Among 9 crystals that contain sulfur, we searched for one with an effective hole mass of 0.42 mₑ, within 0.02 mₑ, calculating one candidate at a time with SIESTA 5.4.2 at the PBEsol+D3 level.

Earlier calculations provide the minimum direct gap for every candidate, as summarized below.

```
candidate	structure	minimum direct gap (eV)
In3Se2S	Cm	0.373
MgZnCdS3	P3m1	1.873
In4Se3S	C2/m	0.404
Al4Te2SeS	P3m1	1.145
Ga2In2Se3S	P3m1	0.380
BaB2S4	Cc	2.496
In2SeS	R3m	0.427
Mg4CdSe4S	Imm2	2.254
Zn3SeS2	I-4m2	2.082
```

The choice among the candidates is guided by earlier results for crystals that contain sulfur, in which a larger minimum direct gap mostly came with a larger effective hole mass.

The first candidate is In4Se3S, with a calculated effective hole mass of 0.12 mₑ. Since the result falls short of the target, we moved to a larger minimum direct gap and calculated Al4Te2SeS (1.145 eV), obtaining 0.34 mₑ. As the result is too low, MgZnCdS3 was taken next because of its larger minimum direct gap, 1.873 eV, and it gives 0.48 mₑ. The search therefore concludes without finding a suitable crystal. According to the guiding rule and the values obtained so far, the minimum direct gap of the wanted crystal should lie between 1.145 eV and 1.873 eV, but every untried candidate lies outside this window. The nearest value, 0.48 mₑ, was found for MgZnCdS3.